In this part I wanted to find out at which pressure the volume per atom of Na2Te (antifluorite) reaches 26.9 Å³, within 0.3 Å³. To answer this I ran calculations with PBEsol in VASP 6.6.1. Runs were possible only at 0, 1.5, 3, 4.5 and 6 GPa, so I had to choose from these values.

I started at 1.5 GPa and got 29.6 Å³. Because pressure lowers the volume per atom, and my value was too high, I tried 4.5 GPa next and obtained 27.0 Å³. That is close enough to the target of 26.9 Å³, and the search ended after two runs.